**Finding the biaxial strain in the (110) plane that gives BaFe2AsP (I4mm) a chosen density**

This section asks what biaxial strain in the (110) plane brings the density of BaFe2AsP (I4mm) to 6.0 g/cm³. A tolerance of 0.1 g/cm³ applies, and the calculations use PET-MAD-S 1.6 in UPET 0.3.1. The accessible settings are limited to -3, -1.5, 0, +1.5 and +3 %.

At 0 %, the first calculation gives 6.3 g/cm³. Because stretching a crystal usually lowers its density, the search can respond to a value that is too high in a definite way. It continues with +1.5 %. That run gives 6.2 g/cm³. A linear estimate from the last two results points to about +4.5 %. The closest setting that can be used is +3 %. It yields 6.0 g/cm³. The run at +3 % meets the target with a value of 6.0 g/cm³. This required three runs in total.